Which of 16 crystals of three elements has an effective hole mass of 0.79 mₑ, within 0.07 mₑ? The effective hole mass was calculated with r2SCAN in VASP, one candidate at a time.

The minimum direct gap of each candidate is known from earlier calculations and listed below.

| candidate | structure | minimum direct gap (eV) |
|---|---|---|
| Cd5HgTe6 | Cm | 0.8 |
| Mg3SeS2 | R3 | 3.8 |
| Ag3SnP7 | P2_1/m | 0.9 |
| In4BP5 | Cm | 0.9 |
| Zn3BeSe4 | R3m | 2.3 |
| BiSbO3 | R-3 | 2.9 |
| Si3GeO8 | C2/m | 4.8 |
| Si7SnC8 | Pm | 2.0 |
| HfGeO4 | P2_1/c | 3.3 |
| ZnGeN2 | R-3m | 1.5 |
| ScAsO4 | Cmmm | 1.4 |
| InB3N4 | P-43m | 3.9 |
| TaIrSn | half-Heusler | 1.9 |
| Ga2Se2S | Cm | 1.2 |
| Sc5Al3N8 | C2/m | 0.9 |
| LiTaSe3 | R3c | 1.1 |

Within crystals of three elements, the minimum direct gap and the effective hole mass have mostly risen together in earlier results: a larger minimum direct gap, a larger effective hole mass. That helps decide where to look.

The first candidate is ScAsO4, whose effective hole mass comes out at 1.82 mₑ. That is too high, so a crystal with a smaller minimum direct gap comes next: Cd5HgTe6, with a minimum direct gap of 0.8 eV. It gives 0.17 mₑ. The result lies below the target. We therefore moved to a larger minimum direct gap and tried Ga2Se2S (1.2 eV), which gives 0.82 mₑ. That matches the target of 0.79 mₑ, and the search ends with this crystal.